## Selecting from films with (110) faces on the basis of electron affinity

Among 13 films with (110) faces, the aim is to find one with an electron affinity of 2.89 eV, within 0.10 eV, by calculating the electron affinity with HSE06@PBE in GPAW for one candidate after another. Structural relaxation preceded these calculations and was done with PBEsol. For each candidate, earlier calculations give the band gap shown in the table.

```
candidate      crystal structure                     film  band gap (eV)
SiSn(110)            zinc blende         10.6 Å, H-capped           1.61
In2Tl3I5(110)                  –  15 Å, In at the surface           1.43
Li4PC2N3(110)               Amm2                    4.0 Å           4.08
SiC(110)             zinc blende         10.8 Å, H-capped           2.75
RbCl(110)              CsCl type                   16.5 Å           5.57
MgO(110)               rock salt                    4.5 Å           2.89
Si(110)                  diamond          3.8 Å, H-capped           2.87
ZnBeO2(110)                I-42d                    6.0 Å           4.52
In2Si2O7(110)               C2/m                   15.6 Å           4.20
ZnSe2(110)                  Pa-3                    8.8 Å           1.78
CsF(110)               rock salt                   12.6 Å           6.20
Al2O3(110)                  C2/m                   11.3 Å           4.46
BeSe(110)            zinc blende                    9.1 Å           3.03
```

Since earlier results for films with (110) faces show a larger band gap mostly going with a smaller electron affinity, the candidates are chosen accordingly.

1. Calculated first, Li4PC2N3(110) gives 1.41 eV.
2. Too low a result calls for a smaller band gap, and ZnSe2(110), with 1.78 eV, gives 3.94 eV.
3. A straight line through the last two results puts the target at a band gap of about 2.73 eV. Of those left, SiC(110) comes nearest (2.75 eV), and it gives 2.94 eV.

Since this is within the tolerance of the target value, this crystal is the one that was looked for, found after three runs.